Using GFN1-xTB in tblite 0.8.0, the density of Si5GeN8 (Pm) is calculated at several values of the biaxial strain in the (001) plane until it comes to 3.260 g/cm³, within 0.006 g/cm³. The available settings are 0, +1, +2 and +3 %. Runs at other values are not possible.

We start at 0 % and obtain 3.335 g/cm³. Current value: too high. Because stretching a crystal usually lowers its density, the search moves toward +1 %. Result: 3.297 g/cm³. From the last two results, a straight line meets the target at roughly +2.0 %. The run at +2 %, the closest available, gives 3.260 g/cm³. The result falls within the tolerance. No further runs are needed.